The aim is to find the pressure at which Ta3As5 (Pmmm) has a lattice parameter c of 9.1960 Å, to within 0.0100 Å. Calculations were performed with PBE using VASP 6.6.1. Results exist for the settings 0, 4, 8 and 12 GPa only. Intermediate settings were not computed.

The first run, at 0 GPa, gives 9.3797 Å. As pressure usually shortens the lattice parameters, and the value obtained so far was too high, the search continued with 8 GPa. The result was 9.1938 Å. The result is close enough to 9.1960 Å, so no further runs are needed. The search took two runs. For reference, interpolation between the runs gives about 7.91 GPa for exactly 9.1960 Å.